This search covers 11 crystals of four elements. The target is a volume per atom of 16.86 Å³, within 0.20 Å³. PBE+U calculations in the unnamed code are run for one candidate at a time. Each candidate's mean atomic mass is already known. The table below shows these values.

```
candidate   structure  mean atomic mass (u)
La2TiPbO6         R-3                 62.89
La2ZrPbO6         R-3                 67.22
ZrTiPb2O6        I4/m                 64.95
Ti2SnPb3O9     P4/mmm                 65.34
La2HfPbO6         R-3                 75.95
Zr2HfSiO8        Cmm2                 43.08
Li2ZrWO6         P4/m                 38.49
Ba2HfNbO6      P4/mmm                 64.21
CaZnC2O6          R-3                 22.55
SrCaTi2O6        Cmmm                 31.94
ScAlCu2O4       P-3m1                 32.88
```

Earlier results indicate a rule for crystals of four elements. Those with a higher mean atomic mass mostly show a larger volume per atom. The search relies on this rule. First, SrCaTi2O6 is calculated. The result is 11.95 Å³. Too low, so we move to a higher mean atomic mass. The candidate is La2HfPbO6, at 75.95 u. The calculation yields 16.67 Å³. The tolerance is met by this crystal. The search took two runs in total.